Which of 8 crystals of two elements has a cohesive energy of 3.63 eV/atom, within 0.09 eV/atom? We calculate the cohesive energy with PBEsol in VASP 6.6.1, one candidate at a time. For the structure relaxation, AFQMC was used, which is not the method behind the values shown here. Before the search begins, the mean atomic mass is known for every candidate. The table lists these values.

| candidate | structure | mean atomic mass (u) |
|---|---|---|
| MgTe | rock salt | 76 |
| MgS | rock salt | 28 |
| SrF2 | fluorite | 42 |
| CdSe | zinc blende | 96 |
| PbF2 | fluorite | 82 |
| MgO | rock salt | 20 |
| MgSe | rock salt | 52 |
| ZnSe | zinc blende | 72 |

For crystals of two elements, a higher mean atomic mass has mostly gone together with a lower cohesive energy in earlier results, and this helps us decide which candidate to try.

For SrF2, the first candidate, the calculated cohesive energy is 5.46 eV/atom. That is too high. Moving to a higher mean atomic mass, we take CdSe, whose mean atomic mass is 96 u. Its result is 2.67 eV/atom. The linear estimate from the last two results is a mean atomic mass of about 77 u. The closest remaining candidate is MgTe, with 76 u, and it yields 3.09 eV/atom. From a linear estimate, a mean atomic mass of about 50 u should hit the target. Of the remaining crystals, MgSe is closest at 52 u, and its result is 3.62 eV/atom. That is close enough to 3.63 eV/atom, and the search among the crystals is complete.